Selection of a crystal by ionisation energy from films with (001) faces

The question is which of 13 films with (001) faces has an ionisation energy of 7.15 eV, within 0.10 eV. The ionisation energy is calculated with PBE in CP2K 2026.2, one candidate at a time. The atomic positions and cell shapes had been optimized beforehand with PBEsol.

The candidates and their band gap, as known from earlier calculations, are set out below.

```
candidate       crystal structure    film  band gap (eV)
GeO2(001)                    Pbcn   4.8 Å           3.50
LiScTe4(001)               P2_1/c   7.0 Å           0.59
PdPtSe4(001)               P2_1/c   8.9 Å           0.33
ZnO(001)                rock salt  17.1 Å           0.83
ScN(001)                rock salt   6.7 Å           0.15
ScNbO4(001)                  P2/c   7.6 Å           2.77
PdPtSe2S2(001)             P2_1/c   5.6 Å           0.71
ZnP2(001)                P4_32_12   9.2 Å           1.44
TiSiO4(001)                  P2/c   4.5 Å           1.44
YNbO4(001)                   P2/c   7.9 Å           3.54
MoPbO4(001)                I4_1/a   6.0 Å           3.00
MgZr2O5(001)                 Cmcm  15.6 Å           3.90
OsSe2(001)                   Pa-3   8.9 Å           0.27
```

In earlier results for films with (001) faces, the band gap and the ionisation energy mostly rise together, and this relation guided which candidate came next.

For LiScTe4(001), the first crystal calculated, the ionisation energy is 4.78 eV. This is too low, so a crystal with a larger band gap is taken next: MoPbO4(001), with a band gap of 3.00 eV. It gives 7.10 eV. This crystal is therefore the one that was sought, and the search ended there.